### Tuning the band gap of Ti3GeO8 (P3m1) by biaxial strain in the (11-20) plane

Calculations with PBEsol, run in VASP 6.6.1, were set up to find the biaxial strain in the (11-20) plane at which the band gap of Ti3GeO8 (P3m1) reached 3.510 eV, give or take 0.009 eV. Only a fixed set of settings was available for the simulations: -1, 0, +1 and +2 %.

The initial run was made at −1 % and gave 3.548 eV. Since the first run, at one end of the settings, had landed too high, the remaining candidates all lay on one side of it. The calculation at +1 % followed and returned 3.450 eV. A linear estimate from the last two runs put the target near −0.2 %, so the run was made at 0 %, the closest setting available. It gave 3.512 eV. This result fell within the tolerance, so no further runs were needed. In all, the search took three runs.